## Selecting from crystals that contain hafnium by effective electron mass

The search covers 9 crystals that contain hafnium. Sought: an effective electron mass of 0.53 mₑ within 0.01 mₑ, calculated with revTPSS in VASP, one candidate per run.

Known band gap per candidate, taken from previous calculations:

| candidate | structure | band gap (eV) |
|---|---|---|
| Mg4HfSi2SnN8 | P1 | 2.55 |
| HfGeO4 | P-42_1m | 2.48 |
| CaHfO3 | cubic perovskite | 3.79 |
| HfGeO4 | I4_1/amd | 4.33 |
| HfGeO4 | R-3m | 1.54 |
| HfSnO4 | I4_1/a | 3.10 |
| HfPbO3 | cubic perovskite | 2.43 |
| Hf2SiGeO8 | I-4m2 | 4.95 |
| Sr3Zr2HfO9 | P4/mmm | 3.49 |

The choice of candidate relies on earlier results for crystals that contain hafnium, in which a larger band gap mostly came with a larger effective electron mass. Starting with Sr3Zr2HfO9, the effective electron mass comes out as 0.50 mₑ. A larger band gap should raise the result. Candidate CaHfO3 (3.79 eV) gives 0.49 mₑ. Against the rule of thumb, CaHfO3 lands further from the target. The band gap alone does not decide the result. Being below the target, this result points to a crystal with a larger band gap. HfGeO4 (I4_1/amd), whose band gap is 4.33 eV, gives 0.43 mₑ. HfGeO4 (I4_1/amd) does not follow the rule of thumb: its result is further from the target. Other factors besides the band gap play a part. Since the value is below the target, Hf2SiGeO8 follows, with its larger band gap of 4.95 eV. It gives 0.52 mₑ. This crystal meets the target within tolerance, found after four runs. End of search.